This page records a search among 9 films that contain arsenic for an ionisation energy of 4.602 eV (tolerance 0.010 eV). Each candidate was calculated individually with BLYP as implemented in SIESTA 5.4.2. All calculations start from structures relaxed with PBE.

The table below gives, for each candidate, the band gap obtained in earlier calculations.

| candidate | crystal structure | film | band gap (eV) |
|---|---|---|---|
| Ga5Sb2As2P(100) | Imm2 | 6.3 Å | 0.5 |
| Ga3SbAs2(100) | I-4m2 | 6.3 Å | 0.3 |
| Ga2InSb2As(11-20) | P3m1 | 4.4 Å | 1.2 |
| LaAsO3(001) | P2_1/m | 18.2 Å | 2.7 |
| As2Te3(100) | C2/m | 20.9 Å | 0.6 |
| Ga2InAsP2(100) | Imm2 | 6.1 Å | 0.6 |
| B4AsPN2(11-20) | R3m | 5.9 Å | 1.0 |
| In2AsP(110) | – | 8 Å, As at the surface | 1.1 |
| Al2Ga3AsP4(11-20) | R3m | 7.9 Å | 1.4 |

Earlier results for films that contain arsenic show that those with a larger band gap mostly have a higher ionisation energy. This tendency guides the choice of the next candidate.

A first calculation on As2Te3(100) yields 4.417 eV. The next candidate is Ga2InSb2As(11-20), selected for its larger band gap of 1.2 eV, since the previous value was too low. Its result is 4.597 eV. This is the crystal that was looked for, and the search concludes after two runs.